The task is to find the strain along [100] under uniaxial stress at which the uniaxial stress of SiGe2Sn3N8 (Pm) reaches -1.4 GPa, within 0.1 GPa. Each run is a SevenNet-l3i5 calculation in SevenNet 0.13.0. The set of permitted settings is limited to -1.5, -0.75, +0.75 and +1.5 %.

A first calculation at -0.75 % gives -0.7 GPa. -1.5 % is chosen next because the value is too high and more stretching needs more tensile stress. The calculation returns -1.4 GPa. With this result inside the tolerance, the workflow finishes after two runs.